**Tuning the lattice parameter a of NiSi (Pnma) by share of Ni replaced by Au**

The question here is at which share of Ni replaced by Au the lattice parameter a of NiSi (Pnma) comes within 0.004 Å of 5.268 Å. I answered it with PBE calculations in the unnamed code. I can only run the calculation at the following settings: 0, 6.25, 12.5 and 25 %.

I started at 12.5 %, which gives 5.258 Å.

This is below the target. To learn which way to go, I made a second run at 6.25 % and obtained 5.205 Å.

The step took the result away from the target, so I tried 25 % instead, which gives 5.267 Å.

The result meets the target of 5.268 Å within the tolerance, so the search ends after three runs.

The table below records every run, in the order in which I performed them.

```
share replaced (%),a (Å)
12.5,5.258
6.25,5.205
25,5.267
```